# AlSb (wurtzite): finding the right share of Al replaced by Ga for a target volume per atom

What share of Al replaced by Ga puts the volume per atom of AlSb (wurtzite) at 30.046 Å³? Within 0.010 Å³ is good enough. We try settings one by one with PBE in Quantum ESPRESSO. Runs are possible at 0, 25, 50, 75 and 100 %. That's the full list.

We start at 0 %. That gives 30.065 Å³. Too high at the extreme setting. So we can drop that end and look only the other way. 25 % is next. The result is 30.017 Å³. Between 0 % and 25 % there is nothing else to try. The target 30.046 Å³ lies between them, yet both results miss the tolerance. We report 0 %, with 30.065 Å³, as the closest. A straight line between the two suggests 10 %.